### Finding the strain along [001] under uniaxial stress that gives Si3Ge3N8 (C2) a chosen mean nearest-neighbour distance

At which strain along [001] under uniaxial stress does the mean nearest-neighbour distance of Si3Ge3N8 (C2) reach 1.7630 Å, within 0.0004 Å? Calculations with PBEsol in GPAW answer this. The possible settings are -4.5, -3, -1.5 and 0 %. Values between them were not calculated.

At 0 %, the first result is 1.7688 Å.

The result so far was too high. Since stretching a crystal usually moves its atoms apart, the next run used −3 %. It gave 1.7631 Å. This is close enough to the target. The search took two runs in all.